A search among crystals that contain tantalum for a crystal with a given density

The task is to find, among 10 crystals that contain tantalum, a crystal with a density of 7.353 g/cm³ to within 0.300 g/cm³. Each candidate is calculated in turn with PBEsol in the unnamed plane-wave code.

The candidates and their known mean atomic mass are listed below.

| candidate | structure | mean atomic mass (u) |
|---|---|---|
| LiTaNCl | P-6m2 | 59.3 |
| Ta3GeO8 | I-42m | 62.0 |
| TaSi2 | P6_422 | 79.0 |
| TaWGe | P4/nmm | 145.8 |
| Ta3Nb3Fe7 | R3m | 93.3 |
| TaWGe | I4mm | 145.8 |
| Ta2NbMnO8 | Imm2 | 53.1 |
| Ta3NbO10 | Amm2 | 56.8 |
| HfTa2Nb2C5 | Imm2 | 78.6 |
| Ti3Ta2WSi2 | Pm | 93.2 |

Among crystals that contain tantalum, a higher mean atomic mass has mostly gone with a higher density in earlier results, which helped direct the search. We begin with TaWGe (I4mm), which gives 15.207 g/cm³. Since the result lies above the target, we turn to a crystal with a lower mean atomic mass, namely Ta3GeO8 (62.0 u), which yields 9.380 g/cm³. The result is above the target, so Ta2NbMnO8, with a lower mean atomic mass of 53.1 u, is calculated next and gives 7.645 g/cm³. This is the crystal that was sought, and the search ends here.